### Searching crystals that contain mercury for a given formation energy

Which of these 13 crystals that contain mercury has a formation energy of -0.3217 eV/atom, within 0.0400 eV/atom? The formation energy is calculated with MACE-MPA-0 in MACE, one candidate at a time.

The mean nearest-neighbour distance of each candidate comes from earlier calculations and is collected in the following table.

| candidate | mean nearest-neighbour distance (Å) |
|---|---|
| MgZnHg2S4 (Pmm2) | 2.479 |
| MgHg4S5 (I-4m2) | 2.562 |
| Hg2Pb3S5 (C2/m) | 2.787 |
| HgAs2O6 (P-31m) | 1.930 |
| Hg6SeS5 (P3m1) | 2.608 |
| Zn3Hg3SeS5 (P3m1) | 2.448 |
| TiHgPt2 (Heusler) | 2.819 |
| Cd2Hg2TeS3 (P3m1) | 2.628 |
| Zr4CoHg (I422) | 2.814 |
| ZnCdHgTe3 (Imm2) | 2.790 |
| Hg2Pb2SeS3 (R3m) | 2.710 |
| MgZn2HgO4 (Pm) | 2.032 |
| Hg2TeS (R3m) | 2.684 |

Earlier results for crystals that contain mercury show that those with a larger mean nearest-neighbour distance mostly have a higher formation energy, which helps guide the choice.

A first calculation for HgAs2O6 yields a formation energy of -1.1841 eV/atom.

The value falls short, so the search turns to MgZnHg2S4, whose mean nearest-neighbour distance is larger at 2.479 Å. Its result is -0.6088 eV/atom.

A linear estimate from the last two results points to a mean nearest-neighbour distance of about 2.753 Å. Hg2Pb3S5, at 2.787 Å, is the nearest of those left, and its result is -0.2984 eV/atom.

This is the crystal that was being looked for, so the search ends here.